The aim is to find the biaxial strain in the (001) plane at which TaNb5N6 (C2/m) has a mean nearest-neighbour distance of 2.166 Å, within 0.002 Å. Method: PBEsol in VASP. Runs are possible only at the following settings: -2, -1, 0, +1 and +2 %.

The first run, at 0 %, gives 2.157 Å. The value so far is too low. Since stretching a crystal usually moves its atoms apart, the next setting is +1 %. It gives 2.166 Å. Close enough to the target. Search finished after two runs.